The volume per atom of SiSn (Pmma) should come to 26.9 Å³, within 0.1 Å³. Calculations in SIESTA 5.4.2 with vdW-DF-C09 show at which biaxial strain in the (100) plane this happens. Runs are possible only at -3.6, -2.4, -1.2 and 0 %.

The first run, at 0 %, gives 27.3 Å³. Because stretching a crystal usually gives it more volume, a value that is too high calls for a step toward -2.4 %. That run yields 26.4 Å³. A straight line through the last two runs reaches the target near -1.1 %. The nearest available setting is -1.2 %, which gives 26.9 Å³. That is within the tolerance. The search ends after three runs.